Calculations (PBE, the unnamed code) are used to find at which pressure the maximum zone-centre phonon frequency without LO shift of NiIr11 (P-6m2) equals 258 cm⁻¹, to within 1 cm⁻¹. No settings other than 0, 2, 4 and 6 GPa can be run.

Starting at 0 GPa, a value of 243 cm⁻¹ is found. The first run was made at an end of the available range and gave a value that was too low, so only settings on one side remain. 4 GPa was run next and gave 253 cm⁻¹. A straight line through the last two runs reaches the target at about 6.0 GPa. The nearest available setting, 6 GPa, gives 258 cm⁻¹. This meets the target of 258 cm⁻¹ within the tolerance. No further runs were made.